## Matching a target minimum direct gap within a set of films that contain phosphorus

Sequential LDA calculations in the unnamed code are used to identify, among 11 films that contain phosphorus, a crystal with a minimum direct gap of 0.710 eV within 0.050 eV.

For each candidate, the mean nearest-neighbour distance is available from earlier calculations and is given in the table below.

| candidate | crystal structure | film | mean nearest-neighbour distance (Å) |
|---|---|---|---|
| Ga2AsP(11-20) | R3m | 9.7 Å | 2.342 |
| Ga2In3As2P3(010) | Imm2 | 8.1 Å | 2.431 |
| Ga3AsP2(11-20) | P3m1 | 3.9 Å | 2.287 |
| GaAlP2(11-20) | P3m1 | 3.8 Å | 2.270 |
| Al2Ga2As3P(11-20) | R3m | 3.9 Å | 2.337 |
| AlInP2(11-20) | R3m | 6.0 Å | 2.391 |
| Al2GaP3(11-20) | P3m1 | 3.8 Å | 2.270 |
| BP(11-20) | wurtzite | 7.9 Å | 1.889 |
| Ga5AsP2N2(11-20) | R3m | 5.4 Å | 2.071 |
| InP(10-10) | wurtzite | 10.7 Å | 2.484 |
| In3AsP2(11-20) | P3m1 | 6.2 Å | 2.525 |

Previous results for films that contain phosphorus establish a tendency for the minimum direct gap to be smaller where the mean nearest-neighbour distance is larger. The search makes use of this.

The first candidate, InP(10-10), gives a minimum direct gap of 0.988 eV.

Since the result is too high, the next candidate has a larger mean nearest-neighbour distance. In3AsP2(11-20), with 2.525 Å, gives 0.744 eV.

The crystal therefore matches the target of 0.710 eV within tolerance, after two runs.